### Finding the biaxial strain in the (100) plane that gives Ga3As2P (Pmm2) a desired band gap

To find out which biaxial strain in the (100) plane gives Ga3As2P (Pmm2) a band gap of 0.546 eV, within 0.030 eV, we carry out a series of LDA calculations in GPAW 26.7.0. The crystal structures had been relaxed beforehand with PBEsol. Calculations are available only at the following settings: 0, +1, +2 and +3 %.

A first calculation at 0 % yields 0.735 eV. Starting at the limit of the range, the first run gave too high a value. The remaining settings all lie on one side of it. Of these, +1 % comes next. Its run gives 0.550 eV. This is close enough to 0.546 eV to end the search, which took two runs in total.